The question addressed here is at which shear strain between [010] and [100] the effective hole mass of PbSO3 (P2_1/m) reaches 2.546 mₑ, within 0.030 mₑ. It is answered by PBEsol calculations in Quantum ESPRESSO 7.5. Calculations can be carried out only at 0, +1.2, +2.4 and +3.6 %.

Starting at 0 %, the calculation returns 2.897 mₑ. The search began at an extreme of the available settings. The value obtained there was too high, which leaves only settings on one side. Of these, +2.4 % is taken next and gives 2.644 mₑ. A linear estimate from the last two runs gives about +3.3 %. Since +3.6 % is the nearest available setting, it is used next, yielding 2.472 mₑ. The target, 2.546 mₑ, lies between the results for +2.4 % and +3.6 %, which are neighbouring settings, but neither result is within the tolerance. The closest is +3.6 %, with 2.472 mₑ. A linear interpolation between the two results reaches the target at about +3.1 %.